The search is among 8 crystals that contain selenium. The target is a density of 3.3 g/cm³, within 0.1 g/cm³. Calculations are made singly, with PBEsol in VASP. For each candidate, the mean atomic mass is known in advance. The values are as follows.

```
candidate          mean atomic mass (u)
SnPb3Se4 (Pm-3m)                    132
SbAsSe4 (P4/mmm)                     85
WSe2 (P6_3/mmc)                     114
ZnCdTeSe (Pmn2_1)                    96
SnSe (wurtzite)                      99
SrPd3Se4 (P-43m)                     90
SnSe2 (I4_1/amd)                     92
MgSe (wurtzite)                      52
```

For crystals that contain selenium, earlier results indicate that mean atomic mass and density mostly rise together. The candidates are chosen with this in mind.

1. The first candidate is SrPd3Se4. Its density comes out as 7.0 g/cm³.
2. The value is too high. The next candidate, MgSe, has a lower mean atomic mass (52 u). For it, 3.3 g/cm³ is obtained.

The crystal sought has therefore been found.